We seek the share of Si replaced by Ge at which Si (diamond) has a mean nearest-neighbour distance of 2.373 Å (tolerance 0.005 Å). The mean nearest-neighbour distance is calculated with PBEsol, using GPAW. We may carry out runs at 0, 25, 62.5, 87.5 and 100 % and at no intermediate or additional settings.

The first run, at 62.5 %, gives 2.415 Å. The result is too high. To find the direction a second run is needed: at 25 % it gives 2.372 Å. The result agrees with the target of 2.373 Å within the tolerance, so no further runs are needed.